Screening crystals that contain ruthenium for a target bulk modulus

This search goes through 10 crystals that contain ruthenium one at a time, calculating the bulk modulus with LDA in GPAW, until one reaches 231.8 GPa within 2.0 GPa. Earlier calculations give the following values of formation energy for the candidates.

| candidate | structure | formation energy (eV/atom) |
|---|---|---|
| TaNbRuW | F-43m | −0.1083 |
| AlRu | CsCl type | −0.6192 |
| RuSi | CsCl type | −0.6673 |
| GaRu | CsCl type | −0.3177 |
| Al3Ru4Si | Im-3m | −0.6739 |
| Ni3Ru | Cu3Au type | 0.1466 |
| Pd3Ru | Cu3Au type | 0.1989 |
| TaRuWMo | F-43m | −0.0812 |
| TiTaRuW | F-43m | −0.1370 |
| SrCaRu4P4 | Cmmm | −0.9692 |

For crystals that contain ruthenium, earlier data show a higher bulk modulus mostly accompanying a higher formation energy. That trend informs which candidate comes next.

The calculation for TiTaRuW, the first candidate, gives 260.6 GPa. As the result is above the target, the next candidate should have a lower formation energy. GaRu, at −0.3177 eV/atom, comes out at 246.1 GPa. On a straight line through the last two results, the target would lie at a formation energy of roughly −0.4959 eV/atom. Among the remaining candidates AlRu comes closest, with −0.6192 eV/atom. It gives 231.3 GPa. This crystal is the one sought, and the search ends.